Finding the biaxial strain in the (001) plane that gives ZnCd2SeS2 (I-4m2) a chosen volume per atom

At what biaxial strain in the (001) plane does the volume per atom of ZnCd2SeS2 (I-4m2) reach 25.12 Å³, to within 0.02 Å³? We answer this with calculations using PET-OMat-S in UPET. Only the settings -1, -0.5, 0, +0.5 and +1 % are open to calculation, and no values in between can be tried.

The search opens with a run at +1 %, which gives 25.35 Å³. So far the value is too high. Physics gives a clear hint here: stretching a crystal usually gives it more volume. Following that hint, we move to 0 % and obtain 25.16 Å³. Since we are closer but not yet there, the next run goes further, to -1 %. It gives 24.97 Å³. The target lies between the results at -1 % and 0 %, so we try -0.5 %, which lies between them. It gives 25.07 Å³. No available setting meets the tolerance. The neighbours -0.5 % and 0 % bracket 25.12 Å³, yet both miss it by too much. The best we can offer is 0 %, which gives 25.16 Å³. Interpolating linearly between them puts the target at roughly -0.22 %.